Among 10 crystals that contain phosphorus, one with a maximum zone-centre phonon frequency without LO shift of 430 cm⁻¹ is sought. The tolerance is 10 cm⁻¹. Candidates are calculated one after the other with PBEsol in the unnamed code. The table below shows the bulk modulus for each candidate. These values come from earlier calculations.

| candidate | structure | bulk modulus (GPa) |
|---|---|---|
| Ga5AsP4 | I-4 | 81.68 |
| Al2Ga4P3N3 | P3m1 | 116.54 |
| Al2SbP | P3m1 | 65.68 |
| Ga5InP6 | Cm | 81.21 |
| In5AsP4 | I-4 | 64.51 |
| MgCdGe2P4 | I-4 | 71.05 |
| Ti2V2Si4As3P | I4mm | 152.90 |
| LaNiBP | P4/nmm | 115.39 |
| Ga5BP6 | Cm | 93.89 |
| AlB3As2P2 | R3m | 120.81 |

Earlier results cover crystals that contain phosphorus. In them, a higher maximum zone-centre phonon frequency without LO shift usually accompanies a higher bulk modulus. That trend guides which candidate comes next. The opening candidate is MgCdGe2P4, with a result of 379 cm⁻¹. The value falls short. A higher bulk modulus should help. Ga5AsP4 has 81.68 GPa and gives 382 cm⁻¹. That is too low. The next candidate has a higher bulk modulus. It is Ga5BP6, with a bulk modulus of 93.89 GPa. It gives 620 cm⁻¹. The search ends without a match. The results so far and the search rule put the wanted bulk modulus between 81.68 GPa and 93.89 GPa. No untried candidate falls in that range. The closest result came from Ga5AsP4, at 382 cm⁻¹. The search took three runs.